Finding the pressure that gives Hf3Ta2Te2Se8 (P3m1) the wanted density

This entry searches for the pressure at which the density of Hf3Ta2Te2Se8 (P3m1) is 8.560 g/cm³, allowing 0.020 g/cm³. PBE+D3(BJ) calculations in VASP supply the values. For reference, the settings that can be run are 0, 0.5, 1, 1.5 and 2 GPa. Values in between cannot be computed directly.

Starting at 0 GPa, the calculation gives 8.355 g/cm³.

So far the result is too low. It is known that pressure raises the density. That points to 0.5 GPa as the next setting, and it gives 8.465 g/cm³.

A straight line through the last two runs reaches the target at about 0.93 GPa. The nearest available setting is 1 GPa, which gives 8.565 g/cm³.

That is close enough to the target of 8.560 g/cm³, and the search stops after three runs.